A formation energy to order: picking from crystals that contain zirconium

Which of 12 crystals that contain zirconium has a formation energy of −0.3320 eV/atom, within 0.0500 eV/atom? To find out, the formation energy is calculated with PET-OMat-S in UPET 0.3.1, one candidate at a time. The table shows the mean nearest-neighbour distance for every candidate, taken from earlier calculations.

| candidate | structure | mean nearest-neighbour distance (Å) |
|---|---|---|
| ZrHfWN3 | Imm2 | 2.202 |
| Zr2HfGa | Heusler | 2.989 |
| Zr4TiN5 | R-3m | 2.257 |
| ZrTi2NiSi4 | Pmm2 | 2.487 |
| ZrNiSi2 | Pmm2 | 2.459 |
| ZrTiCu2 | P4mm | 2.695 |
| Zr3C2N | P-31m | 2.331 |
| ZrWSn2Se4S4 | C2/m | 2.553 |
| ZrTaGe2 | R-3m | 2.663 |
| ZrHf6C4N3 | R3m | 2.283 |
| ZrHfAl3C4 | P-6m2 | 2.108 |
| ZrWN2 | R-3m | 2.214 |

A pattern from earlier results for crystals that contain zirconium helps here: those whose mean nearest-neighbour distance is larger mostly have a formation energy that is higher. We begin with ZrHfAl3C4. Its formation energy comes out as −0.5341 eV/atom. The value is below the target, so the next choice is ZrHfWN3, with a larger mean nearest-neighbour distance of 2.202 Å, and it gives −1.1975 eV/atom. Contrary to the rule of thumb, ZrHfWN3 lands further from the target, a sign that mean nearest-neighbour distance alone does not decide the outcome. We go on. Since the result is too low, the search turns to ZrTaGe2, whose mean nearest-neighbour distance is larger at 2.663 Å. Its result is −0.3486 eV/atom. This crystal meets the target, and the search stops here.